### Finding the strain along [0001] under uniaxial stress that gives WMo2 (CdI2 type) a desired density

At which strain along [0001] under uniaxial stress does the density of WMo2 (CdI2 type) come to 13.192 g/cm³, within a tolerance of 0.020 g/cm³? To answer this, a series of EAM calculations was run in LAMMPS 22 Jul 2025. Calculations are available only at -1.5, 0, +1.5 and +3 %, so the answer can be given only in terms of these settings.

At -1.5 %, the initial run produces 13.240 g/cm³. The value obtained so far is too high, and since stretching a crystal usually lowers its density, the next run was placed at 0 %, which gave 13.164 g/cm³. Since the target of 13.192 g/cm³ falls between the results at -1.5 % and 0 %, two adjacent settings, and neither is within the tolerance, the search concludes without a match. The nearer of the two is 0 %, which gave 13.164 g/cm³, and a linear interpolation suggests that the target would be reached near -0.6 %.